Identification of a crystal with a given volume per atom among crystals of space group Pmmm

Among 14 crystals of space group Pmmm, one is sought whose volume per atom equals 11.99 Å³ to within 1.00 Å³. Candidates are calculated in turn with AM05, using SIESTA.

The mean atomic mass is already known for each candidate and is listed below:

\begin{tabular}{lr}
\hline
candidate & mean atomic mass (u) \\
\hline
Sr3HfF10 & 45.10 \\
Ti2ZnSi & 47.30 \\
CsSnI2Cl & 108.17 \\
TiGeO4 & 30.75 \\
NbV2WGe8 & 79.97 \\
NbWMo2Ge8 & 87.47 \\
CsSnIBrCl & 98.77 \\
Ta2NbWGe8 & 101.64 \\
LiLaCdSb2 & 100.36 \\
Zr2TiNbN4 & 47.41 \\
CsSnBr2Cl & 89.38 \\
ZrHf2SiO8 & 50.36 \\
ZrHf3N4 & 85.34 \\
Hf2NbWGe8 & 101.23 \\
\hline
\end{tabular}

Within crystals of space group Pmmm, earlier calculations show that a larger volume per atom mostly accompanies a higher mean atomic mass. Candidates are chosen with this in mind.

The search begins with NbWMo2Ge8. Its volume per atom is calculated to be 15.20 Å³.

Since the value is too high, ZrHf3N4 is calculated next, its mean atomic mass (85.34 u) being lower. The result is 11.52 Å³.

This crystal therefore meets the requirement, and the search ends.